## Selecting from crystals of the CsCl type by transverse speed of sound

Which of 9 crystals of the CsCl type has a transverse speed of sound of 2.691 km/s, within 0.070 km/s? The transverse speed of sound is calculated for one candidate at a time with revPBE in SIESTA 5.4.2. The mean atomic mass, already known, is listed for each candidate below.

| candidate | mean atomic mass (u) |
|---|---|
| LiHg | 103.8 |
| MoSb | 108.9 |
| RuSi | 64.6 |
| LaHg | 169.8 |
| HfRu | 139.8 |
| FeMo | 75.9 |
| AlNi | 42.8 |
| AlRu | 64.0 |
| YZn | 77.1 |

Since earlier results for crystals of the CsCl type show a lower transverse speed of sound mostly where the mean atomic mass is higher, the candidates are chosen with this in mind.

For AlRu, the first candidate, the result is 3.682 km/s. With the value above the target, MoSb is tried next for its higher mean atomic mass of 108.9 u. The result is 2.845 km/s. Too high. Moving to a higher mean atomic mass, the next choice is HfRu (139.8 u), which yields 2.697 km/s. After three runs, HfRu gives 2.697 km/s, which meets the target.